The task is to determine the strain along [11-20] under uniaxial stress that brings the uniaxial stress of Si5GeC6 (P3m1) to -14.81 GPa, allowing a deviation of 1.00 GPa. Each run is a PBEsol calculation in Quantum ESPRESSO. Consider only -3, -1.5, +1.5 and +3 %, since runs at any other setting are not possible here.

A first calculation at +1.5 % gives 6.49 GPa. The value so far is too high. Since more stretching needs more tensile stress, the next setting is -1.5 %. It gives -6.98 GPa.

The line through the two most recent results meets the target at roughly -3.2 %. Rounded to an available setting, this is -3 %, giving -14.56 GPa. This lies within the tolerance, and the search ends.